Using r2SCAN+D3(BJ) in GPAW, we searched for the biaxial strain in the (001) plane giving a volume per atom of 22.30 Å³ for NbReTe2S2 (Pmn2_1), to within 0.06 Å³. The available runs covered -1.2, 0, +1.2 and +2.4 % and no other settings.

At 0 %, the first result was 22.13 Å³. The result so far was too low. It is known that stretching a crystal usually gives it more volume, so +1.2 % was chosen next and gave 22.41 Å³. The target of 22.30 Å³ fell between the results of two adjacent settings, 0 % and +1.2 %. Neither was within the tolerance, so the search found no setting. The closest result, 22.41 Å³, came from +1.2 %. A linear estimate placed the target near +0.7 %.